Search over strain along [010] under uniaxial stress for a target mean nearest-neighbour distance of Sn4Te3Se2S3 (Pm)

This search looks for the strain along [010] under uniaxial stress at which Sn4Te3Se2S3 (Pm) reaches a mean nearest-neighbour distance of 2.7338 Å, within 0.0006 Å. I ran the calculations with PBE+D3(BJ) in the unnamed code. My runs are restricted to a fixed set of settings, namely -3.6, -2.4, -1.2 and 0 %.

At 0 %, the first result was 2.7348 Å. The value so far is too high. Since stretching a crystal usually moves its atoms apart, I moved to -2.4 %, which gave 2.7294 Å. With the target between -2.4 % and 0 %, the next run was at -1.2 %. The result was 2.7334 Å. The result lies within the tolerance of the target, so no further runs are needed.